## Which biaxial strain in the (0001) plane brings the density of states near the Fermi level of NbSiC2 (P3m1) to a set value?

Which biaxial strain in the (0001) plane gives NbSiC2 (P3m1) a density of states near the Fermi level of 0.425 states/eV per atom, to within 0.005 states/eV per atom? Runs with WC in SIESTA 5.4.2 settle the question. You start from structures that were already relaxed with r2SCAN. You can run the calculation only at -1, 0, +1 and +2 %.

You start at 0 % and obtain 0.391 states/eV per atom.
This lies too low. To learn which way the value moves, a second run at -1 % follows, giving 0.422 states/eV per atom.
This lies within the tolerance, so the search stops.